I search 10 crystals with the wurtzite structure for a minimum direct gap of 1.58 eV, allowing 0.30 eV. One candidate at a time, I compute the minimum direct gap with revTPSS in VASP. I did not relax the structures again, as this had been done beforehand with PBEsol. The table lists the mean atomic mass, which I already have for all candidates.

<table>
<tr><th>candidate</th><th>mean atomic mass (u)</th></tr>
<tr><td>ZnS</td><td>48.7</td></tr>
<tr><td>AlN</td><td>20.5</td></tr>
<tr><td>BeO</td><td>12.5</td></tr>
<tr><td>GaN</td><td>41.9</td></tr>
<tr><td>AlAs</td><td>51.0</td></tr>
<tr><td>SiSn</td><td>73.4</td></tr>
<tr><td>SiC</td><td>20.0</td></tr>
<tr><td>ZnO</td><td>40.7</td></tr>
<tr><td>BN</td><td>12.4</td></tr>
<tr><td>CdS</td><td>72.2</td></tr>
</table>

In earlier results for crystals with the wurtzite structure, the minimum direct gap is mostly smaller when the mean atomic mass is higher. This tells me which candidate to try.

I start with BeO, whose minimum direct gap comes out as 7.53 eV. The result is above the target. Next I try CdS, whose mean atomic mass is higher (72.2 u), and obtain 1.38 eV. This crystal meets the requirement, and the search ends.